Finding the strain along [001] under uniaxial stress at which MnFe2 (C2/m) reaches a target transverse strain

This search varies the strain along [001] under uniaxial stress for MnFe2 (C2/m) until its transverse strain comes within 0.050 % of 0.209 %. Each run uses PBEsol in GPAW. Runs are possible only at -2.4, -1.2, +1.2 and +2.4 %.

We start at +2.4 % and get −0.511 %.

Because a crystal that is stretched in one direction usually shrinks across it, a value that is too low calls for a step toward +1.2 %. That run yields −0.253 %.

The last two runs, joined by a straight line, point to about −0.9 %. The next run, at −1.2 %, the nearest available setting, gives 0.237 %.

The value falls within the tolerance. No further run is needed.